The aim is to find the uniaxial strain along z for which Ga2O3 (corundum) has a pressure of −4.0 GPa, with a tolerance of 0.2 GPa. Each run is a calculation with PBE in the unnamed code. Keep in mind that runs exist for +0.75, +1.5, +2.25 and +3 % only.

The first run, at +1.5 %, gives −2.6 GPa. Given that the value is too high and that stretching a crystal lowers the pressure in it, the appropriate next setting is +2.25 %. It yields −3.9 GPa. The run at +2.25 % gives −3.9 GPa and meets the target of −4.0 GPa. In total we needed two runs.